The question here is which of 13 crystals that contain boron has a density of 1.775 g/cm³, within 0.200 g/cm³. We calculate the density one candidate at a time, with PBE in VASP. The following table gives the mean atomic mass of each candidate, known before the search starts.

```
candidate	mean atomic mass (u)
BP (P4_132)	20.89
Re2B (Pnnm)	127.74
BSe (I4/mcm)	44.89
HfBF (P4_2/mmc)	69.43
PdB3 (P4_2/mcm)	34.71
Sr2B2C (P-3m1)	41.77
HfB3N (R-3m)	44.99
Nb3B5 (P-62m)	41.60
B2As3 (Cmc2_1)	49.28
Si3B (P6/mmm)	23.77
In3B2H3 (Pm-3m)	46.14
ZrAl3B3N (C2/m)	27.33
Al2BP3 (Cm)	26.28
```

Previous results for crystals that contain boron show density mostly increasing with mean atomic mass, so the candidates are chosen with that in mind. We start with PdB3, which gives 4.909 g/cm³. Above target. Going to a lower mean atomic mass, we calculate BP (20.89 u) and get 1.845 g/cm³. The result lies within the tolerance, which makes this crystal the answer.